**Crystals of space group Pmm2: matching a target maximum zone-centre phonon frequency without LO shift**

The task is to find which of 15 crystals of space group Pmm2 has a maximum zone-centre phonon frequency without LO shift of 570 cm⁻¹, within 20 cm⁻¹. The maximum zone-centre phonon frequency without LO shift is calculated for one candidate at a time, with LDA in CP2K 2026.2.

The mean nearest-neighbour distance of every candidate is known from earlier calculations. It is listed below.

```
candidate,mean nearest-neighbour distance (Å)
Al3BAs2P2,2.269
ZrTiPb2O6,2.014
Pb2SeS,2.929
TiSiTe2,2.670
Si7Sn,2.357
GaInSbAs,2.563
CdPbSeS,2.621
In4Sb3P,2.669
Cr2SbIBr2,2.552
ZnSn3O4,2.088
AlGaIn2Bi2As2,2.586
HgPb3Te3S,2.830
Si7Ge,2.336
TiSnPb2O6,2.020
GaIn3As2P2,2.475
```

The candidates are crystals of space group Pmm2. For such crystals of space group Pmm2, earlier results link a larger mean nearest-neighbour distance with a lower maximum zone-centre phonon frequency without LO shift in most cases. The choice relies on this link. The opening candidate is Cr2SbIBr2, with a result of 270 cm⁻¹. The result is below the target. So a crystal with a smaller mean nearest-neighbour distance comes next: ZnSn3O4, at 2.088 Å. It yields 562 cm⁻¹. That is the crystal looked for. No further candidates are needed.